We want to find the pressure at which the lattice parameter c of Ti4CrN5 (R-3m) comes to 35.9116 Å, to within 0.0300 Å, and use PBE calculations in VASP 6.6.1 for this purpose. Runs exist for 0, 3, 6 and 12 GPa and for no other settings, so the question has to be answered on this grid.

The search begins at 0 GPa, where the value is 36.2048 Å.

As pressure usually shortens the lattice parameters, and the present value is too high, the search moves towards 3 GPa. With this setting we obtain 36.0543 Å.

A straight line through the last two runs reaches the target at about 5.8 GPa. The nearest setting available is 6 GPa, which gives 35.9123 Å.

With 35.9123 Å at 6 GPa, the target of 35.9116 Å is met, and the search ends after three runs.